## Identification of a crystal with a specified mean nearest-neighbour distance among crystals with the zinc-blende structure

The search concerns which of 10 crystals with the zinc-blende structure has a mean nearest-neighbour distance of 2.45 Å to within 0.03 Å. Candidates are evaluated one by one using PBEsol+D3(BJ) in GPAW. The mean atomic mass of each candidate, known beforehand, is listed below.

```
candidate  mean atomic mass (u)
AlSb                         74
GaAs                         72
MgSe                         52
BeS                          21
BAs                          43
SiC                          20
GaSe                         74
BN                           12
GeC                          42
SnC                          65
```

Earlier results for crystals with the zinc-blende structure show that a higher mean atomic mass mostly goes with a larger mean nearest-neighbour distance, and this trend is used to guide the choice of candidates.

1. The search begins with BeS, for which a mean nearest-neighbour distance of 2.08 Å is calculated.
2. A higher mean atomic mass is sought next because the value is too low, and BAs, with a mean atomic mass of 43 u, gives 2.05 Å.
3. For BAs, the deviation from the target increases rather than decreases, which shows that the mean atomic mass is not all that matters. The search proceeds. A higher mean atomic mass is sought next because the value is too low, and GaAs, with a mean atomic mass of 72 u, gives 2.44 Å.

With this value, the target of 2.45 Å is reached, and this crystal was taken as the answer after three runs.